**Selecting from crystals of space group P-6m2 by minimum direct gap**

Problem: find one of 8 crystals of space group P-6m2 with a minimum direct gap of 0.52 eV, allowing 0.10 eV. Calculations use LAK in VASP, one candidate at a time. The crystal structures were relaxed beforehand with PBE.

The candidates and their known mean atomic masses:

```
candidate,mean atomic mass (u)
Na3BrCl2,37
ScGa3N4,39
Ga3InN4,48
La4N2O3,70
Sc3GaN4,33
YGa3N4,44
KSrCO3F,29
Al2CuAuO4,47
```

The choice is guided by a trend seen in earlier results for crystals of space group P-6m2: a higher mean atomic mass mostly comes with a smaller minimum direct gap. We begin with ScGa3N4 and obtain 1.63 eV. This result is too high. A crystal with a higher mean atomic mass is tried next. That is Ga3InN4, with a mean atomic mass of 48 u. It gives 1.42 eV. The result exceeds the target. We therefore choose La4N2O3, whose mean atomic mass is higher (70 u), and obtain 0.45 eV. The search therefore ends with this crystal.